For ZnCdO2 (Cm) I look for the biaxial strain in the (001) plane at which the volume per atom comes to 13.979 Å³, within 0.010 Å³, using PBEsol calculations in VASP 6.6.1. I can only run the calculation at -2, -1, 0, +1 and +2 %, so I will restrict the search to these settings.

To start, I take 0 % and get 13.879 Å³. So far the result is too low, and I know that stretching a crystal usually gives it more volume. That points me to +1 %. It gives 13.938 Å³. From a straight line through the two latest points I estimate about +1.7 %. So I run at +2 %, the nearest setting available, and find 13.982 Å³. That meets the target 13.979 Å³ within the tolerance, and I stop.